## Choice of pressure for a target volume per atom in HfTi2TaSi4 (Pmmm)

The pressure at which the volume per atom of HfTi2TaSi4 (Pmmm) equals 15.825 Å³, to within 0.060 Å³, is found by calculations in UPET 0.3.1 with PET-OMat-S. Runs can be carried out at 0, 3, 6 and 12 GPa and at no other setting.

The first run, at 12 GPa, gives 14.587 Å³. The value so far is too low. Since pressure lowers the volume per atom, the next run uses 6 GPa. It gives 15.130 Å³. A line through the last two points meets the target at about −1.7 GPa. The run at 0 GPa, the nearest setting, yields 15.795 Å³. The deviation from the target 15.825 Å³ is within the tolerance. The search ends here.